This brief seeks the biaxial strain in the (001) plane that brings the density of SnTe (rock salt) to 6.47 g/cm³ within 0.02 g/cm³, using PBEsol in Quantum ESPRESSO 7.5. Runs can be performed only at -1, 0, +1 and +2 %.

Starting at 0 % gives 6.60 g/cm³. With the result too high and given that stretching a crystal usually lowers its density, the search moves to +2 %: 6.36 g/cm³. By a linear estimate the target lies at about +1.1 %. The nearest setting is +1 %, and it returns 6.48 g/cm³. The result is close enough to the target, and no further runs are needed.

Each run mentioned above appears in the following table, earliest first.

| strain (%) | density (g/cm³) |
|---|---|
| 0 | 6.60 |
| 2 | 6.36 |
| 1 | 6.48 |